We set out to find which pressure gives FeNi (P4/mmm) a volume per atom of 11.022 Å³, within 0.020 Å³, by calculating with PBE in GPAW. The choice is limited, as the calculations can be carried out only at 0, 3, 6 and 9 GPa.

The first run, at 0 GPa, gives 11.354 Å³. Because pressure lowers the volume per atom, a value that is too high points towards 6 GPa. Running that setting yields 11.013 Å³. That is within the tolerance, so the search stops here. An interpolation between the runs places the exact value of 11.022 Å³ at about 5.84 GPa.